Screening crystals of three elements for a target elastic constant C12

Which of 12 crystals of three elements has an elastic constant C12 of 30.3 GPa, within 6.0 GPa? The candidates were calculated one at a time with PET-OMAD-S in UPET to answer this.

The following table gathers the mean nearest-neighbour distance of the candidates, taken from earlier calculations.

| candidate | mean nearest-neighbour distance (Å) |
|---|---|
| V3MoN4 (P-6m2) | 2.068 |
| Li2GaIr (F-43m) | 2.562 |
| Na3LiI4 (P-43m) | 2.875 |
| ZrCoAs (half-Heusler) | 2.503 |
| Ta2NbC3 (P-3m1) | 2.214 |
| RbAuTe (P6_3/mmc) | 3.059 |
| GaInN2 (P-4m2) | 2.016 |
| TiTaW2 (P4/mmm) | 2.753 |
| AlInAs2 (R3m) | 2.501 |
| ZnCd4Te5 (R3m) | 2.757 |
| BaAuAs (P6_3/mmc) | 2.892 |
| BaAgSb (P6_3/mmc) | 3.046 |

Since earlier results for crystals of three elements mostly pair a larger mean nearest-neighbour distance with a lower elastic constant C12, candidates were chosen with this in mind.

Starting with BaAuAs, the calculation yields 43.3 GPa. To bring the value down, the search moves to a larger mean nearest-neighbour distance and takes BaAgSb (3.046 Å), which gives 29.9 GPa. That matches 30.3 GPa within the tolerance, so this crystal is the one being looked for.